The lattice parameter c of Y2O3 (P2_1/m) should come to 9.066 Å (tolerance 0.010 Å). The share of Y replaced by In is varied, and each setting is calculated with PBEsol in VASP. Calculations are limited to 0, 12.5, 75 and 100 %.

Run 1, at 0 %, yields 9.218 Å. With the first run at the end of the range and the result too high, the search can only go one way. 75 % comes next and gives 9.060 Å. That is within the tolerance of the target, so the search stops here. Between the runs, the exact value of 9.066 Å would be hit at roughly 72.2 %.